The question is which of 10 crystals that contain gallium has a longitudinal speed of sound of 5.7 km/s, within 0.1 km/s. The longitudinal speed of sound is calculated for one candidate at a time with PET-MAD-S 1.6 in UPET. The mean atomic mass of each candidate is already known. The table lists it.

```
candidate           mean atomic mass (u)
AlGaIn3As2P3 (Cm)                  68.39
Ga4Sb2AsP (P-42m)                  78.54
ScAl3Ga4P8 (Fmm2)                  40.79
AlGa2As2N (I-4m2)                  55.05
ScAl2GaN4 (Pm)                     28.08
GaInSbAs (R3m)                     95.31
GaCo2CuO4 (C2/m)                   39.39
GaIn2P3 (P3m1)                     65.38
Al3Ga2InAs3P3 (Cm)                 54.41
Al2GaSb3 (I-4m2)                   81.49
```

For crystals that contain gallium, the mean atomic mass and the longitudinal speed of sound tend to move in opposite directions. A higher mean atomic mass usually means a lower longitudinal speed of sound. The search uses this pattern.

Candidate one is AlGaIn3As2P3. The calculated value is 4.9 km/s.

The value is too low. The search moves to a lower mean atomic mass. For AlGa2As2N, with 55.05 u, the result is 5.7 km/s.

This crystal meets the target of 5.7 km/s. The search ends here.